Finding the right strain along [001] under uniaxial stress for a chosen transverse strain in InAs (zinc blende)

We look for the strain along [001] under uniaxial stress that gives InAs (zinc blende) a transverse strain of -0.5 %, within 0.1 %. Each run is a PBEsol calculation in the unnamed plane-wave code. Runs were possible at a fixed set of settings only. These were -2.4, -1.2, +1.2 and +2.4 %.

We start at -2.4 %. The result is 0.9 %. It is known that a crystal that is stretched in one direction usually shrinks across it. With the value too high, the search turns to +1.2 %. The result there is -0.4 %. That meets the target of -0.5 %, so the search is over.